Crystals that contain titanium screened for a target shear modulus

Which of 12 crystals that contain titanium has a shear modulus of 92.4 GPa, to within 5.0 GPa? Candidates are calculated one after another with PET-OMat-S in UPET 0.3.1. The table below shows the formation energy of each candidate, as obtained in earlier calculations.

```
candidate	structure	formation energy (eV/atom)
TiTaN2	Imm2	-1.39
Hf2TiMo	Heusler	0.05
ZrHf2TiN4	I4/mmm	-1.78
TiVN2	P-3m1	-1.40
Ti2V2Si3Ge	Fmm2	-0.38
TiVSi4	P2_1/m	-0.43
Ti6TaNbSi8	Fmmm	-0.47
Ti2CoNiSi2	Pmn2_1	-0.82
HfTiN2	C2/m	-1.79
ZrTi2WSi4	Pm	-0.59
Hf5Ti3C4	P3m1	-0.62
TiTaCu2	P4/mmm	0.05
```

In earlier results for crystals that contain titanium, those with a higher formation energy have, for the most part, a lower shear modulus. The selection of candidates takes this into account. For the first candidate, TiTaN2, the calculation yields 201.9 GPa. With the value too high, Hf2TiMo is chosen next for its higher formation energy of 0.05 eV/atom. The calculation returns 21.6 GPa. The straight line defined by the last two results meets the target at a formation energy of approximately -0.52 eV/atom. The next calculation is therefore for Ti6TaNbSi8, whose formation energy of -0.47 eV/atom is the closest available, and it gives 52.5 GPa. Too low. The search turns to Ti2CoNiSi2, whose formation energy of -0.82 eV/atom is lower, and finds 91.8 GPa. At 91.8 GPa, the result for Ti2CoNiSi2 meets the target, and the search concludes after four runs.